**Finding the pressure that gives Ti2MoN3 (P-3m1) a chosen lattice parameter a**

We want to find the pressure at which Ti2MoN3 (P-3m1) has a lattice parameter a of 2.897 Å, within 0.003 Å. To find it, we use calculations with PBEsol, carried out in Quantum ESPRESSO 7.5. Calculations are available only at the following settings: 0, 5, 10 and 20 GPa.

At 0 GPa, the first calculation gives 2.955 Å.

The value so far is too high. Since pressure usually shortens the lattice parameters, the next setting should lie on the side this indicates, so we try 5 GPa. It gives 2.940 Å.

A linear estimate from the last two runs puts the target at about 19.3 GPa. The nearest setting we can use is 20 GPa, and it gives 2.899 Å.

This lies close enough to the target, and we stop here.